The goal is a maximum zone-centre phonon frequency without LO shift of 784.85 cm⁻¹, within 20.00 cm⁻¹, among 15 crystals that contain scandium. Each candidate is calculated in turn, using r2SCAN in the unnamed code. From earlier calculations, the volume per atom of every candidate is already known:

| candidate | volume per atom (Å³) |
|---|---|
| Sc3Ga2N5 (I4/mmm) | 10.7 |
| Sc2AlN3 (C2/c) | 10.4 |
| Sc3Al2N5 (I4/mmm) | 10.3 |
| ScAgO2 (P6_3/mmc) | 13.8 |
| Sc3InN4 (I4/mmm) | 11.7 |
| Sc3HfN4 (Pm-3m) | 11.4 |
| ScAl (CsCl type) | 19.1 |
| Sc2GaN3 (P-3m1) | 10.7 |
| LiSc2Ru (Heusler) | 17.3 |
| ScIn3O6 (R3) | 12.5 |
| Sc3In2N5 (I4/mmm) | 11.9 |
| ScIn2BN4 (P3m1) | 13.1 |
| ScGa5N6 (P3m1) | 11.9 |
| Sc2Ge (P6_3/mmc) | 19.5 |
| ScGa5N6 (R3) | 11.8 |

Earlier results for crystals that contain scandium show that those with a larger volume per atom mostly have a lower maximum zone-centre phonon frequency without LO shift. This guides the choice of candidates. First up is Sc3InN4: 531.95 cm⁻¹. With the result too low, we turn to Sc2AlN3, which has a smaller volume per atom (10.4 Å³). Result: 698.94 cm⁻¹. Too low. Moving to a smaller volume per atom, we try Sc3Al2N5 (10.3 Å³) and get 817.88 cm⁻¹. In short, no crystal was found for the target of 784.85 cm⁻¹ after three runs. Judging by the results and the search rule, the volume per atom should lie between 10.3 Å³ and 10.4 Å³, and no candidate left untried lies there. The closest so far is Sc3Al2N5's 817.88 cm⁻¹.